The goal is a lattice parameter a of 11.0298 Å for ZrHf2TiO8 (Cm), within 0.0100 Å, by adjusting the pressure. The runs below were done with PBEsol in Quantum ESPRESSO. The set of settings is fixed at 0, 2, 4 and 8 GPa, and runs outside that set are not possible.

The first calculation is at 4 GPa and yields 10.9116 Å. So far the result is too low, and because pressure usually shortens the lattice parameters, the search moves to 2 GPa. That run gives 10.9739 Å. Drawing a straight line through the last two points puts the target near 0.2 GPa. I used 0 GPa, the closest available setting, and got 11.0350 Å. That counts as a match for the target, and the search is finished after three runs.